## Adjusting pressure to reach a set minimum optical phonon frequency for Ba2ZnMoO6 (Fm-3m)

PBEsol calculations in the unnamed plane-wave code are used to find at which pressure the minimum optical phonon frequency of Ba2ZnMoO6 (Fm-3m) equals 124.3 cm⁻¹, within 0.8 cm⁻¹. The accessible settings are limited to 0, 4, 8, 12 and 16 GPa, and no intermediate values can be run.

The first run, at 0 GPa, gives 107.5 cm⁻¹. Because the opening run used the extreme setting and fell short of the target, the remaining options all lie on one side of it. Next in line is 4 GPa, with a result of 112.7 cm⁻¹. Using a straight line through the last two runs, the estimate is about 12.9 GPa. The nearest setting, 12 GPa, yields 120.8 cm⁻¹. Next, a linear estimate through the last two runs gives about 15.5 GPa, so the run is made at 16 GPa, the nearest available. It gives 124.1 cm⁻¹. This meets the target of 124.3 cm⁻¹ within the tolerance, and no further runs are needed after four runs.